## Search among films that contain selenium for a target minimum direct gap

The task is to find, among 13 films that contain selenium, one with a minimum direct gap of 1.7 eV within 0.1 eV. The minimum direct gap is calculated with PBEsol in the unnamed code, candidate by candidate.

Known mean nearest-neighbour distance of the candidates, from earlier calculations:

| candidate | crystal structure | film | mean nearest-neighbour distance (Å) |
|---|---|---|---|
| La2MgHfSeO5(11-20) | – | 11 Å, Se at the surface | 2.1470 |
| Ag2SnTe2Se(010) | Cmc2_1 | 6.7 Å | 2.6415 |
| ZnCdSeS(11-20) | R3m | 4.0 Å | 2.3667 |
| Ge2SnTe2Se(010) | Cm | 4.2 Å | 2.6934 |
| Bi2SeO6(110) | Ccce | 8.0 Å | 1.8961 |
| Cd3SeS2(100) | Imm2 | 10.4 Å | 2.5011 |
| Hg5Te2Se2S(11-20) | R3m | 8.8 Å | 2.6148 |
| Pb2SeS(10-10) | R-3m | 3.7 Å | 2.6954 |
| MgCd5SeS5(10-10) | P31m | 12.4 Å | 2.4737 |
| Cd2SeS(110) | I-42d | 8.4 Å | 2.5035 |
| MgZnSe2(11-20) | R3m | 12.2 Å | 2.4449 |
| Sr5TeSe4(100) | I4/m | 19.9 Å | 3.0435 |
| Zn5TeSe4(100) | I-4m2 | 6.1 Å | 2.4189 |

In earlier results for films that contain selenium, the minimum direct gap is mostly smaller where the mean nearest-neighbour distance is larger. This is used to pick candidates. Run 1, Ag2SnTe2Se(010): 0.9 eV. Below target. The next candidate, ZnCdSeS(11-20), has a smaller mean nearest-neighbour distance of 2.3667 Å and gives 2.3 eV. A straight line through the last two results puts the target at a mean nearest-neighbour distance of about 2.4845 Å. Of the remaining candidates, MgCd5SeS5(10-10) comes nearest (2.4737 Å) and gives 1.8 eV. MgCd5SeS5(10-10) gives 1.8 eV, which meets the target of 1.7 eV. Total: three runs.